Our target is a lattice parameter a of 2.6060 Å for AlB3N4 (Imm2), within 0.0008 Å, and the setting to vary is the pressure. Each run is an r2SCAN+D3(BJ) calculation in VASP 6.6.1. Only certain settings are open to the calculations here, namely 0, 1.5, 3, 4.5 and 6 GPa.

A first calculation at 0 GPa comes out at 2.6215 Å. At this point the value is too high. It is well established that pressure usually shortens the lattice parameters, so 1.5 GPa is the sensible next step. It gives 2.6172 Å. A linear estimate from the last two runs points to roughly 5.4 GPa, so the next run is at 6 GPa, the nearest available, giving 2.6063 Å. This falls within the tolerance of the target, and the search ends after three runs.